I search 15 crystals that contain zinc for a formation energy of -1.2582 eV/atom, within 0.0900 eV/atom, calculating each candidate in turn with SevenNet-0 in SevenNet. Earlier calculations provide the volume per atom for all candidates, as follows.

| candidate | volume per atom (Å³) |
|---|---|
| Zn2GaPt (F-43m) | 15.27 |
| MgZnO2 (R3m) | 12.34 |
| Zn2Al3InO8 (Cm) | 10.83 |
| Mg2Zn2SiGeO8 (Imm2) | 10.22 |
| ZnCd2Hg2Te5 (R3m) | 35.17 |
| MgZnCd4O6 (Cm) | 15.29 |
| Zn3P2 (Pn-3m) | 18.66 |
| Zn5HgO6 (P3m1) | 13.25 |
| MnZnNiRh (Pmmm) | 13.20 |
| MgZnHg2Te4 (Pmm2) | 34.35 |
| Mg6ZnSe7 (R-3m) | 20.74 |
| HfZn3Ga3 (R-3m) | 18.34 |
| ZnHg2Se3 (P3m1) | 28.33 |
| Ca2ZnO3 (P-6m2) | 15.14 |
| ZnCuO2 (F-43m) | 12.05 |

Among crystals that contain zinc, a larger volume per atom has mostly gone with a higher formation energy in earlier results, and this guides my choice. For ZnCd2Hg2Te5, the first candidate, the formation energy comes out as -0.3575 eV/atom. That is too high, so I take a crystal with a smaller volume per atom next: ZnHg2Se3, whose volume per atom is 28.33 Å³. It gives -0.3566 eV/atom. The result for ZnHg2Se3 moved away from the target, against the rule of thumb, so the volume per atom is not all that counts. I continue the search. Since the result is too high, a candidate with a smaller volume per atom is chosen. Zn3P2 has a volume per atom of 18.66 Å³ and gives -0.0492 eV/atom. With Zn3P2 the result went the wrong way, which shows that the volume per atom is not the only factor. I carry on. Since the value is too high, we picked Mg2Zn2SiGeO8, which has a smaller volume per atom of 10.22 Å³. The result is -2.1618 eV/atom. Drawing a straight line through the last two points, I expect the target near a volume per atom of 13.83 Å³. I take Zn5HgO6, at 13.25 Å³ the nearest one left, and get -1.2322 eV/atom. The result lies within the tolerance, so this crystal is the one sought.